This search concerned the pressure needed for CaTiO3 (cubic perovskite) to reach a density of 3.873 g/cm³, within 0.006 g/cm³. The density was calculated with PBE, using CP2K 2026.2. Only the settings 0, 1.5, 3 and 6 GPa were available for the runs.

Starting at 0 GPa, the first result was 3.844 g/cm³. Because pressure raises the density, and the value obtained so far was too low, the appropriate next setting was 1.5 GPa. It gave 3.876 g/cm³. That value was close enough to 3.873 g/cm³, and no further runs were made. In total the search took two runs. According to an interpolation between the runs, exactly 3.873 g/cm³ corresponded to about 1.36 GPa.